Search for the strain along [1-100] under uniaxial stress that gives La2InAu2Ge (P3m1) the wanted volume per atom

For La2InAu2Ge (P3m1), the strain along [1-100] under uniaxial stress was sought at which the calculated volume per atom equals 25.357 Å³ within 0.007 Å³. All runs used r2SCAN in VASP 6.6.1. Only the settings 0, +1, +2 and +3 % were accessible in the calculations.

Starting at +2 %, the calculation yields 25.337 Å³. So far the result is too low, and stretching a crystal usually gives it more volume. The search therefore moves to +3 %, where the value is 25.372 Å³. For the neighbouring settings +2 % and +3 %, the results lie on either side of 25.357 Å³, yet neither is close enough. The search therefore ends without a match. The nearest result, 25.372 Å³, belongs to +3 %, and a linear estimate puts the target at about +2.6 %.